Which of 11 crystals that contain selenium has a maximum zone-centre phonon frequency without LO shift of 253.61 cm⁻¹, within 5.00 cm⁻¹, is determined by calculating the maximum zone-centre phonon frequency without LO shift of one candidate at a time with PET-MAD-S 1.6 in UPET. For each candidate, the mean atomic mass is known in advance. The values are as follows.

<table>
<tr><th>candidate</th><th>structure</th><th>mean atomic mass (u)</th></tr>
<tr><td>GaCuSeS</td><td>P3m1</td><td>61</td></tr>
<tr><td>Cd3PtTeSe3</td><td>P4/mmm</td><td>112</td></tr>
<tr><td>Cd3SnTe2Se2</td><td>Pmmm</td><td>109</td></tr>
<tr><td>Cd8Te3Se3S2</td><td>Pm</td><td>99</td></tr>
<tr><td>Mg2Hg2TeSe3</td><td>Cm</td><td>102</td></tr>
<tr><td>VMoSe5</td><td>I4mm</td><td>77</td></tr>
<tr><td>Hf3SiSe8</td><td>C2/m</td><td>100</td></tr>
<tr><td>Ca2HfSe4</td><td>I4/mmm</td><td>82</td></tr>
<tr><td>Ag2SeBr6</td><td>Fm-3m</td><td>86</td></tr>
<tr><td>InAgSe2</td><td>P4/nmm</td><td>95</td></tr>
<tr><td>Ag2SnSeS2</td><td>Cmc2_1</td><td>80</td></tr>
</table>

Within crystals that contain selenium, earlier results associate a higher mean atomic mass mostly with a lower maximum zone-centre phonon frequency without LO shift, which guides the choice. VMoSe5 is calculated first. Its maximum zone-centre phonon frequency without LO shift is 287.41 cm⁻¹. This is above the target, so a crystal with a higher mean atomic mass is taken next: Ag2SeBr6, with a mean atomic mass of 86 u. It gives 236.12 cm⁻¹. The last two results, taken on a straight line, reach the target at a mean atomic mass of approximately 83 u. The candidate closest to this value is Ca2HfSe4 (82 u), for which the result is 253.16 cm⁻¹. This lies within the tolerance, which identifies this crystal as the one sought.